Calculations with PBEsol in GPAW with local orbitals search 8 films that contain cobalt for a net spin moment per atom of 0.49 μB, within 0.05 μB, one candidate at a time. Previous calculations fix the density of states near the Fermi level of every candidate. The table below gathers these results.

| candidate | crystal structure | film | DOS within 0.2 eV of the Fermi level (states/eV per atom) |
|---|---|---|---|
| Co2Ag(110) | I4/mmm | 3.8 Å | 1.191 |
| Al2CoRu(110) | Heusler | 4.1 Å | 1.315 |
| Al2Co(11-20) | CdI2 type | 4.1 Å | 0.886 |
| CoCu(100) | P4/nmm | 5.4 Å | 0.985 |
| CoO(001) | rock salt | 6.2 Å | 1.697 |
| CoRuSi2(100) | P2_1 | 9.1 Å | 0.475 |
| Al2CoCu(110) | P4/mmm | 10.1 Å | 0.490 |
| AlCo2Pt(100) | I4/mmm | 3.6 Å | 1.181 |

Earlier results for films that contain cobalt show that those with a higher density of states near the Fermi level mostly have a larger net spin moment per atom, and this guides the choice of the next candidate.

1. We begin with CoO(001) and obtain 1.43 μB.
2. That is too high, so the next candidate has a lower density of states near the Fermi level: CoCu(100), at 0.985 states/eV per atom. It gives 0.87 μB.
3. A straight line through the last two results puts the target at a density of states near the Fermi level of about 0.502 states/eV per atom. Of the candidates left, Al2CoCu(110) comes nearest with 0.490 states/eV per atom, and it gives 0.08 μB.
4. The linear estimate from the two latest results points to a density of states near the Fermi level near 0.747 states/eV per atom. The closest remaining candidate is Al2Co(11-20), at 0.886 states/eV per atom, which yields 0.31 μB.

The search finds no crystal that meets the target. Its rule and the data collected so far limit the density of states near the Fermi level of the wanted crystal to the range from 0.886 states/eV per atom to 0.985 states/eV per atom, but the list of untried candidates contains none in that range. Al2Co(11-20) gives the nearest value, 0.31 μB.